**Which pressure gives the wanted minimum optical phonon frequency for ScB2 (P6/mmm)**

The minimum optical phonon frequency of ScB2 (P6/mmm) should come to 453.7 cm⁻¹, within 3.0 cm⁻¹. I search over the pressure, with PBEsol in VASP. I have no settings other than 0, 5, 10, 15 and 20 GPa to work with.

The first run, at 0 GPa, gives 427.6 cm⁻¹. Since the first run sat at an extreme setting and gave too low a value, only one direction is left to search. The next run used 5 GPa. It gave 442.2 cm⁻¹. From a straight line through the last two runs: about 8.9 GPa. Next run at 10 GPa, the closest I can use. Result: 455.7 cm⁻¹. This is close enough to 453.7 cm⁻¹. The search ends after three runs.